The aim was a shear modulus of 132.1 GPa for ZrP (rock salt), to within 4.0 GPa, by adjusting the share of P replaced by N. The calculations used PBEsol in VASP 6.6.1. It should be said that the calculations are restricted to 25, 50, 75 and 100 %.

At 50 %, the calculation gives 105.0 GPa. Because the result is too low and the trend is not yet known, I ran a second calculation at 100 %. The result was 157.5 GPa. A straight line through the last two runs reaches the target at about 76 %. The nearest available setting is 75 %, which gave 131.0 GPa. This agrees with 132.1 GPa within the tolerance, so no further runs are needed.